This section describes a search for the pressure at which the calculated Debye temperature of Mo (bcc) equals 470 K within 1 K. All runs used PBEsol as implemented in Quantum ESPRESSO 7.5. Runs are available at 0, 2.5, 5 and 7.5 GPa and at no other settings.

The first run, at 5 GPa, gives 475 K. As the result lies above the target and one point alone does not show which way to proceed, we tried 2.5 GPa next, obtaining 470 K. With the target of 470 K now matched within the tolerance, the search ends after two runs.